The task is to find the strain along [001] under uniaxial stress for which the volume per atom of Ta2Nb4AsP5 (Cm) equals 16.223 Å³, allowing 0.005 Å³. Runs are done with PBE in GPAW 26.7.0. Calculations are limited to the settings -1, -0.5, 0, +0.5 and +1 %.

Began at -1 % and got 16.181 Å³. As the value is too low and stretching a crystal usually gives it more volume, the search moves to 0 %. This gives 16.225 Å³. Inside the tolerance, so search finished. Total: two runs.